**Selecting from crystals that contain tin by band gap**

Target band gap 3.92 eV, tolerance 0.10 eV, among 10 crystals that contain tin. Calculations one candidate at a time, DD-RSH-CAM in VASP 6.6.1. All structures had been relaxed with HSE06 prior to the calculations. The mean atomic mass is already known for each candidate:

```
candidate         structure  mean atomic mass (u)
Ca2SnO4              I4/mmm                    38
SnO2                 rutile                    50
Li8ZrSnO8              Amm2                    22
BaSnO3     cubic perovskite                    61
SnO2                  I-42d                    50
SnSiO4                 P6_3                    35
SnS2                  I-42d                    61
SnO2                 P6_322                    50
Li8SnPbO8              Amm2                    28
Sr2SnO4              I4/mmm                    51
```

The choice of candidate relies on earlier results for crystals that contain tin, in which a higher mean atomic mass mostly came with a smaller band gap.

First run on SnO2 (I-42d): 6.69 eV. A higher mean atomic mass should lower the result. Candidate BaSnO3 (61 u) gives 3.90 eV. That matches the target within tolerance. The search ends with this crystal.